Choosing the biaxial strain in its plane for VCl3 (single layer) to reach a set mean nearest-neighbour distance

The question here is at which biaxial strain in its plane the mean nearest-neighbour distance of VCl3 (single layer) reaches 2.449 Å, within 0.001 Å. We answer it with BLYP calculations in SIESTA. We were able to run the calculations at -1.2, 0, +1.2 and +2.4 %, and at no other settings.

We begin at 0 %, which yields 2.429 Å. With the value too low, the choice of the next setting follows from the fact that stretching a crystal usually moves its atoms apart. Accordingly, +1.2 % is tried next, and it yields 2.439 Å. Drawing a straight line through the two most recent points gives roughly +2.4 % for the target. The closest setting we can use is +2.4 %, and it yields 2.449 Å. This is within the tolerance, and the search ends with three runs in total.

The table below lists all runs described above, in the order in which they were made.

```
strain (%),mean nearest-neighbour distance (Å)
0,2.429
1.2,2.439
2.4,2.449
```